The aim was to find which of 12 crystals that contain lanthanum had a formation energy of −3.3442 eV/atom, within 0.1000 eV/atom. The formation energy was calculated with PBEsol in the unnamed plane-wave code, one candidate at a time.

Before the search, the volume per atom of each candidate was known from earlier calculations. The values were these.

| candidate | volume per atom (Å³) |
|---|---|
| La2O3 (R-3) | 18.44 |
| La4C4SO3 (Cm) | 18.45 |
| LaScTaNbO8 (Cm) | 13.25 |
| La2SiGeO7 (Cm) | 15.11 |
| LaSi (Cmcm) | 24.73 |
| LaAlGe (P-6m2) | 22.82 |
| LaRh3B2 (P6/mmm) | 13.36 |
| LaYV2O6 (P-3m1) | 12.96 |
| La3InO (Pm-3m) | 25.19 |
| LaTiO3 (Pnma) | 12.03 |
| LaGa2Ag3O6 (C2/m) | 13.79 |
| LaLu3Zr4O14 (R-3m) | 12.97 |

Earlier results for crystals that contain lanthanum had shown that those with a larger volume per atom mostly had a higher formation energy. This guided the choice of candidates. The first candidate, LaRh3B2, gave a formation energy of −0.6968 eV/atom. Since the value was above the target, the search moved to a smaller volume per atom with LaTiO3, at 12.03 Å³, which gave −3.3260 eV/atom. This crystal met the tolerance, and the search stopped after two runs.